Tuning the volume per atom of Y2PCl3 (P4/mmm) by share of Cl replaced by Br

Question: at which share of Cl replaced by Br does the volume per atom of Y2PCl3 (P4/mmm) come to 25.947 Å³, within 0.100 Å³? I answer it with PBEsol calculations in SIESTA. I can only run the calculation at 0, 33.3, 66.7 and 100 %.

I start at 66.7 %. It gives 27.394 Å³. Above the target. To find the direction, I add a run at 33.3 %. It gives 26.695 Å³.

The last step went the right way, only not far enough. At 0 % the result is 25.931 Å³. That is within the tolerance, so I stop here. By interpolation, I estimate 25.947 Å³ at about 0.7 %.